Sought is the biaxial strain in its plane at which BiSbTe3 (single layer) has a mean nearest-neighbour distance of 3.0682 Å (within 0.0020 Å). Calculations with PBEsol in VASP are used for this. The runs are restricted to 0, +1.5, +3 and +4.5 %.

At 0 %, a value of 3.0391 Å is found in the first run. Because stretching a crystal usually moves its atoms apart, a value that is too low indicates on which side the next setting should lie. The setting +3 % was taken and yielded 3.0673 Å. Since the tolerance is satisfied, the search stops at this point, after two runs.